The aim is to identify which of 15 crystals that contain gallium has a band gap of 3.10 eV, to within 0.10 eV. The band gap is calculated with HSE06 in VASP, one candidate at a time. Structural relaxation had been carried out beforehand with PBEsol, and the resulting structures were used without further change. The following table lists the known mean atomic mass of each candidate.

| candidate | structure | mean atomic mass (u) |
|---|---|---|
| Ga4InSbAs4 | R3m | 81.52 |
| GaAlN2 | R3m | 31.18 |
| Ga2SbP | I-42d | 73.05 |
| AlGaInN3 | P2_1 | 42.26 |
| Al5GaAs6 | Pmm2 | 54.51 |
| YAl2GaN4 | P-42m | 33.58 |
| Sr3NbGaO7 | I4mm | 44.79 |
| ScGaCu2O4 | P312 | 38.22 |
| Y2AlGaN4 | P2/m | 41.32 |
| Al3GaSb3P | Cm | 68.37 |
| AlGa2As3 | P-4m2 | 65.20 |
| Sc3GaO6 | R3 | 30.06 |
| GaCuTeSe | Cc | 84.96 |
| ScGaP2 | P-4m2 | 44.16 |
| Sc5GaN6 | P4/mmm | 31.55 |

As earlier results for crystals that contain gallium show, those with a higher mean atomic mass mostly have a smaller band gap, and this relationship informs the order in which candidates are examined. The search begins with GaAlN2, for which the calculation gives 3.89 eV. This value is too high, so a crystal with a higher mean atomic mass is considered next: Y2AlGaN4, whose mean atomic mass is 41.32 u. It gives 2.18 eV. A linear estimate from the last two results puts the target near a mean atomic mass of 35.86 u. The closest remaining candidate is YAl2GaN4 (33.58 u), which yields 3.11 eV. This crystal is therefore the one that was sought, and the search ends after three runs.